The task is to find out at which strain along [110] under uniaxial stress the maximum zone-centre phonon frequency without LO shift of GaCuS2 (I-42d) equals 362.09 cm⁻¹, within 0.40 cm⁻¹, using calculations with PBEsol in the unnamed plane-wave code. For this question, the runs are limited to -3, -2, -1 and 0 %. Other settings cannot be computed here.

We start at 0 % and get 356.44 cm⁻¹.

Here is what we know so far: the first run used the end of the range, and its value is too low. The remaining settings all lie on one side of it. Trying -2 % next, we get 361.84 cm⁻¹.

This result is within the tolerance, and we are done after two runs.